# Electron affinity of BaH2 (Pnma) as a function of thickness of a film with (010) faces

For BaH2 (Pnma), the aim is an electron affinity of 1.327 eV within 0.006 eV, reached by varying the thickness of a film with (010) faces. The runs use optB88-vdW in CP2K 2026.2. Before these calculations, the structures had been relaxed using PBEsol. Calculations are available only at the settings 4.1, 6.2, 8.2 and 10.3 Å.

The search begins at 10.3 Å, where the result is 1.308 eV. The value from the first run, made at the end of the available range, is too low. The search accordingly moves to the settings that remain on one side, beginning with 6.2 Å, which gives 1.329 eV. With the result inside the tolerance, the search is complete after two runs.